Ge5Te3SeS (Cm): volume per atom controlled by strain along [010] under uniaxial stress

The volume per atom of Ge5Te3SeS (Cm) is to be brought to 26.000 Å³, within 0.010 Å³, by varying the strain along [010] under uniaxial stress. Each run is a PBE calculation in VASP. The accessible settings are limited to 0, +1, +2 and +3 %.

Starting at 0 %, the result is 25.907 Å³.

The result so far is too low. As stretching a crystal usually gives it more volume, the search moves to +1 %, which yields 25.995 Å³. That is within the tolerance. The search stops here, after two runs.